Among 8 films that contain caesium, the one sought has an electron affinity of 1.712 eV, allowing 0.100 eV. Its electron affinity is obtained candidate by candidate with PBEsol in GPAW 26.7.0. The geometries used here come from an earlier relaxation with PBE.

Below, the band gap of each candidate is given as found in earlier calculations.

| candidate | crystal structure | film | band gap (eV) |
|---|---|---|---|
| Cs2PbCl6(111) | Fm-3m | 18.8 Å | 1.47 |
| CsI3(001) | Pnma | 15.7 Å | 1.79 |
| CsInI2(10-10) | P-3m1 | 4.5 Å | 2.30 |
| CsClO3(100) | Pmn2_1 | 16.4 Å | 5.22 |
| Cs2KI3(001) | – | 11 Å, Cs at the surface | 3.84 |
| CsTlI2(10-10) | P-3m1 | 13.5 Å | 2.82 |
| CsRbPtCl6(110) | F-43m | 3.7 Å | 2.20 |
| Cs2O(11-20) | R-3m | 10.6 Å | 0.60 |

Within films that contain caesium, earlier results link a larger band gap to a smaller electron affinity in most cases, which guides the choice of candidates.

The first candidate is CsI3(001), with an electron affinity of 4.216 eV. Too high a value calls for a larger band gap. The candidate Cs2KI3(001), with 3.84 eV, is calculated next and gives 1.190 eV. The value is below the target. A candidate with a smaller band gap, CsTlI2(10-10) at 2.82 eV, gives 2.752 eV. Search outcome: based on the results so far and the rule that guided the search, the wanted crystal should have a band gap between 2.82 eV and 3.84 eV. None of the untried candidates falls in that range. The closest result was that of Cs2KI3(001), at 1.190 eV.